Search for the share of Hg replaced by Cd that brings the volume per atom of HgSe (zinc blende) to 27.97 Å³, within 0.04 Å³. The values are calculated with LDA in VASP 6.6.1. Runs can be made only at 0, 25, 50, 75 and 100 %. Settings in between cannot be run.

At 75 %, the first run gives 27.54 Å³. The result is below the target. To find the direction, a second run is made at 25 %. Result: 27.97 Å³. This lies within the tolerance. The search ends.